## A target band gap among crystals of space group R3

Out of 11 crystals of space group R3, one with a band gap of 4.62 eV is sought, within 0.20 eV. Each candidate is calculated in turn with PBE in SIESTA 5.4.2. Relaxation of the structures was done earlier, using r2SCAN.

The candidates and their known mean atomic masses are as follows.

```json
[
  {"candidate": "Cd2SiSnO6", "mean atomic mass (u)": 46.76},
  {"candidate": "LaScFeBiO6", "mean atomic mass (u)": 54.47},
  {"candidate": "Y3AlO6", "mean atomic mass (u)": 38.97},
  {"candidate": "Al3Pd4Sn", "mean atomic mass (u)": 78.17},
  {"candidate": "AlIn3O6", "mean atomic mass (u)": 46.74},
  {"candidate": "YAlIn2O6", "mean atomic mass (u)": 44.15},
  {"candidate": "Mg2HfGeO6", "mean atomic mass (u)": 39.57},
  {"candidate": "Al3GaPd4", "mean atomic mass (u)": 72.04},
  {"candidate": "MgCdSiGeO6", "mean atomic mass (u)": 33.34},
  {"candidate": "Al3Pd4Ge", "mean atomic mass (u)": 72.41},
  {"candidate": "Al3Pd4Si", "mean atomic mass (u)": 66.84}
]
```

For crystals of space group R3, earlier results show that the band gap is mostly smaller where the mean atomic mass is higher. This helps in choosing which candidate to try.

Al3Pd4Sn is calculated first. The result is 0.00 eV. The result is below the target. A crystal with a lower mean atomic mass is next, Y3AlO6 at 38.97 u, and it gives 4.65 eV. That settles it: this is the crystal that was looked for.